The aim here is to find which of 12 crystals that contain lithium has a mean nearest-neighbour distance of 2.7189 Å within 0.0400 Å, calculating the mean nearest-neighbour distance with PET-OMat-S in UPET for one candidate at a time.

The mean atomic mass, already known for each candidate, is listed in the following table.

```
candidate   structure  mean atomic mass (u)
LiPd          WC type                  56.7
Li2NiO2          Immm                  20.9
Li2InPd         F-43m                  58.8
Li6ZnAg          R-3m                  26.9
LiAuIr           Imma                 132.0
NaLiAg2Te2      P-3m1                  83.5
Li2ZnSi3         P3m1                  27.3
Li2NiP2O7        Imma                  20.5
LiMg10Pb        P-62m                  38.1
LiMgPdSn        P-42m                  64.1
LiNiO2          Fd-3m                  24.4
Li2CuSb         F-43m                  49.8
```

Among crystals that contain lithium, a higher mean atomic mass has mostly gone along with a larger mean nearest-neighbour distance in earlier results, which served as a guide in this search.

For Li2NiO2, the first candidate, the calculated mean nearest-neighbour distance is 1.9442 Å.

Since the result lies below the target, the next candidate has a higher mean atomic mass. It is NaLiAg2Te2, at 83.5 u, and it gives 2.9485 Å.

From a straight line through the last two results, the target should lie at a mean atomic mass of about 69.2 u. Among the remaining crystals, LiMgPdSn, at 64.1 u, is closest and gives 2.8022 Å.

Drawing a straight line through the last two points gives a mean atomic mass of roughly 53.1 u for the target, and the nearest remaining candidate, Li2CuSb (49.8 u), yields 2.7442 Å.

This is the crystal that was sought, and the search ends here.